Here the question is which crystal among 12 crystals of space group Cmmm reaches a Fermi velocity of 11.426 ×10⁵ m/s, within 0.300 ×10⁵ m/s. We calculate the Fermi velocity candidate by candidate with WC in SIESTA 5.4.2.

From earlier calculations we know the mean nearest-neighbour distance of each candidate, and these values are collected in the table that follows.

| candidate | mean nearest-neighbour distance (Å) |
|---|---|
| Al3In | 2.96 |
| Ta3Nb | 2.84 |
| NbMo3 | 2.71 |
| NbSi | 2.59 |
| NbW3 | 2.73 |
| FeCo3 | 2.47 |
| NbW | 2.78 |
| HfSi | 2.71 |
| ZrSi | 2.73 |
| In3Pb | 3.28 |
| AgMo3 | 2.70 |
| WMo | 2.73 |

For crystals of space group Cmmm, earlier results suggest that a larger mean nearest-neighbour distance mostly goes with a higher Fermi velocity. This trend helps us decide which candidate to try next.

1. Our first choice is NbMo3. Its Fermi velocity is 7.201 ×10⁵ m/s.
2. The result lies below the target. Following the rule of thumb, we pick a crystal whose mean nearest-neighbour distance is larger, namely Al3In (2.96 Å), and obtain 11.624 ×10⁵ m/s.

That makes this crystal the one sought, and no further candidates need to be checked.